The question is which uniaxial strain along z brings the minimum direct gap of BeTe (zinc blende) to 3.95 eV, within 0.01 eV. Each run uses r2SCAN in the unnamed code. Only the settings -3, -2.5, -2, -1.5, -1, -0.5 and 0 % are available for runs.

At 0 %, the result is 4.04 eV. The first run used the extreme setting and gave a value that is too high, so only settings on one side remain. The next is -1 %, which gives 3.98 eV. A straight line through the last two runs reaches the target at about -1.50 %. The nearest available setting, -1.5 %, gives 3.95 eV. That meets the target of 3.95 eV within tolerance. The search stops here, after three runs.

Table of runs, in order of execution:

```
strain (%)	minimum direct gap (eV)
0	4.04
-1	3.98
-1.5	3.95
```